Here we search for the shear strain between [11-20] and [1-100] that gives Sn2SeS3 (P3m1) a band gap of 0.50 eV, within 0.01 eV, using PBE+D3(BJ) in VASP 6.6.1. The choice is limited to 0, +0.75, +1.5 and +2.25 %, the only settings at which runs can be made.

At 0 %, the first result is 0.61 eV. The first result, taken at an end of the range, was too high. That leaves settings on one side only, so we go on with +1.5 %, which yields 0.50 eV. So the answer is +1.5 %, where the result is 0.50 eV. That took two runs.